Search among crystals of space group P3m1 that contain selenium for a crystal with a prescribed minimum direct gap

The aim was to identify, among 15 crystals of space group P3m1 that contain selenium, a crystal whose minimum direct gap is 0.76 eV to within 0.06 eV, with each candidate calculated in turn by r2SCAN+rVV10 in VASP.

From earlier calculations, the formation energy is available for all candidates. These values are listed below.

```
candidate	formation energy (eV/atom)
GeBi3SbSe7	-0.3594
ZnPbTeSe	-0.4469
WMo2Te4Se2	-0.3630
GeBiSb3Se7	-0.2893
Hf5Se7S3	-1.6524
Al2TeSe	-0.5937
MgPbTeSe	-0.7240
Ga2TeSe	-0.5096
Mo4Te7Se	-0.3459
HfSeS	-1.7196
W2SeS3	-0.8712
In2TeSe	-0.5265
In8TeSe6S	-0.6236
HfSnSe3S	-1.0330
InGeBi3Se7	-0.4322
```

In earlier results for crystals of space group P3m1 that contain selenium, crystals with a higher formation energy mostly had a smaller minimum direct gap, which guides the selection here. The first candidate is MgPbTeSe, with a calculated minimum direct gap of 1.95 eV. With the result above the target, we turned to GeBiSb3Se7, whose formation energy of −0.2893 eV/atom is higher, and found 0.31 eV. On a linear estimate from the two most recent results, the target corresponds to a formation energy near −0.4086 eV/atom. The closest remaining candidate is InGeBi3Se7, at −0.4322 eV/atom. Its result is 0.79 eV. As this value agrees with 0.76 eV within the tolerance, this is the crystal sought, and the search ends here.